Using CP2K with PBE, we determined which biaxial strain in the (010) plane brings the volume per atom of BaSrRu2O6 (Amm2) to 13.27 Å³, allowing a deviation of 0.02 Å³. Runs are available at -0.5, 0, +0.5 and +1 % and at no other settings.

Starting at 0 %, we obtain 13.06 Å³. Given that stretching a crystal usually gives it more volume, and that the value found so far is too low, the search continues at +1 %. The result there is 13.27 Å³. As this falls within the tolerance, the search stops, having taken two runs in total.